This section searches for the strain along [111] under uniaxial stress that brings the minimum direct gap of Si (diamond) to 3.029 eV, within 0.030 eV. All runs use G0W0@PBE in VASP. For the geometry, we rely on a prior relaxation with PBE. Our runs are limited to the settings 0, +1, +2 and +3 %.

We begin with a run at 0 %, which gives 3.170 eV. I start at one end of the range, and the result is too high. This leaves settings on one side only. With +2 %, the value becomes 2.834 eV. From a linear estimate based on the last two runs, we expect the target near +0.8 %. We run at +1 %, the closest available setting, and obtain 3.019 eV. The search stops here, with three runs in total, because this value matches 3.029 eV closely enough.